# Identification of a crystal with a given volume per atom among crystals that contain gallium

For 13 crystals that contain gallium, the volume per atom is not yet known. The crystal that reaches 16.2 Å³, within 0.5 Å³, is located by calculating the candidates successively with PET-OMat-S in UPET 0.3.1. The candidates, together with their known mean atomic mass, are as follows:

| candidate | mean atomic mass (u) |
|---|---|
| LaMn4Ga8 (I4/mmm) | 70 |
| GaIn2AsP2 (I-4m2) | 73 |
| AlGaCO (P3m1) | 31 |
| Al2Ga2SbAsP2 (C2) | 57 |
| LaYGa4Rh6 (P6/mmm) | 94 |
| GaInO3 (Pnma) | 47 |
| GaSe (Pnnm) | 74 |
| Al3Ga3Fe2 (P2/m) | 50 |
| GaAuSi (half-Heusler) | 98 |
| GaInCdSiAs4 (I-4) | 78 |
| CrGaFeCo (F-43m) | 59 |
| Ga3BAs4 (P-43m) | 65 |
| AlGa4InAs6 (P3m1) | 73 |

Earlier results for crystals that contain gallium show that those with a higher mean atomic mass mostly have a larger volume per atom. This guides the choice of candidates.

The search begins with Al2Ga2SbAsP2. Its volume per atom is calculated to be 23.6 Å³.

A lower mean atomic mass is called for, as the last value was too high. For AlGaCO, with a mean atomic mass of 31 u, the calculation gives 12.3 Å³.

According to a linear estimate, a mean atomic mass of approximately 40 u should meet the target. The nearest of the remaining crystals is GaInO3, whose mean atomic mass is 47 u, and the calculation gives 11.0 Å³.

The outcome for GaInO3 departs from what the mean atomic mass would suggest, moving away from the target. With this in mind, the search is continued. As the result falls short of the target, the next candidate should have a higher mean atomic mass. Al3Ga3Fe2, with 50 u, gives 15.9 Å³.

This crystal therefore meets the requirement, and the search ends.